For MgHfIn2O6 (P-3m1), the question is which strain along [11-20] under uniaxial stress gives a static permittivity of 19.95 within 0.05. Each run is an r2SCAN calculation in the unnamed code. The answer is limited to the computed settings, which are 0, +0.75, +1.5 and +2.25 %.

A first calculation at 0 % yields 18.93. A value below the target at the end of the range leaves only one direction open. The run with +0.75 % comes next and gives 19.09.

Right direction, not far enough: the next run is at +1.5 %, giving 19.40. Drawing a straight line through the last two runs puts the target near +2.83 %. The closest available setting is +2.25 %, which gives 19.95. The result meets the target of 19.95 within the tolerance. The search is complete.

All runs described above are listed below in the order in which they were made.

```
strain (%)  static relative permittivity
0                                  18.93
0.75                               19.09
1.5                                19.40
2.25                               19.95
```